A worked example: pressure and the volume per atom of BeSe (zinc blende)

Here we search for one setting. What pressure brings the volume per atom of BeSe (zinc blende) to 14.942 Å³? We accept any result within 0.090 Å³. The runs use Quantum ESPRESSO with PBEsol. The available settings are 0, 4, 8 and 12 GPa. No values in between can be computed here.

Our starting point is 4 GPa. There the value is 16.113 Å³.

So far the value is too high. Since pressure lowers the volume per atom, the search moves to 8 GPa. That run gives 15.495 Å³.

Draw a straight line through the last two runs. It reaches the target at about 11.6 GPa. The nearest available setting is 12 GPa. It gives 14.974 Å³.

That meets the tolerance. No further runs are needed.